Calculations with PBEsol in VASP are carried out at several settings of pressure in order to determine where the Poisson's ratio of BaMoO4 (I4_1/a) reaches 0.3253, within 0.0040. Calculations are available only at the following settings: 0, 3, 6 and 12 GPa.

Starting at 6 GPa, the value obtained is 0.3605.
As the value is too high and its dependence on the setting is not yet known, the next run is made at 3 GPa, with the result 0.3453.
The straight line through the two latest results crosses the target at about -0.9 GPa. Accordingly, the next run is made at 0 GPa, the closest available setting. It gives 0.3246.
The result matches the target within the tolerance, and the workflow stops after three runs.

All runs discussed in this section are collected in the following table, ordered as they were made.

```json
[
  {"pressure (GPa)": 6, "Poisson's ratio": 0.3605},
  {"pressure (GPa)": 3, "Poisson's ratio": 0.3453},
  {"pressure (GPa)": 0, "Poisson's ratio": 0.3246}
]
```